## Target minimum direct gap of ZrPtGe (half-Heusler) by varying the biaxial strain in the (001) plane

At which biaxial strain in the (001) plane does the minimum direct gap of ZrPtGe (half-Heusler) reach 1.507 eV, within 0.020 eV? Calculations with AM05 in SIESTA 5.4.2 answer this. Prior to these runs, each structure was relaxed with r2SCAN. Runs are available only at -4.5, -3, -1.5 and 0 %.

The run at 0 % comes first and gives 1.882 eV. Since the first run was already at an end of the range and came out too high, all remaining settings lie on one side. -3 % is next and gives 1.754 eV. Right direction, too short a step. Going on to -4.5 % gives 1.520 eV. That matches 1.507 eV within tolerance, so the search stops here, after three runs.